## Strain along [111] under uniaxial stress required for a target volume per atom in GaAs (zinc blende)

The aim was a volume per atom of 22.917 Å³ for GaAs (zinc blende), with a tolerance of 0.030 Å³, reached by varying the strain along [111] under uniaxial stress. All runs were done in VASP at the r2SCAN level. Runs were available for 0, +1.2, +2.4 and +3.6 %, and only for these.

The search began at +2.4 %, which gave 23.116 Å³. +1.2 % was run next and gave 22.931 Å³. It lay on the side indicated by physics, since stretching a crystal usually gives it more volume and the value so far had been too high. Since this met the target within the tolerance, the search was complete after two runs.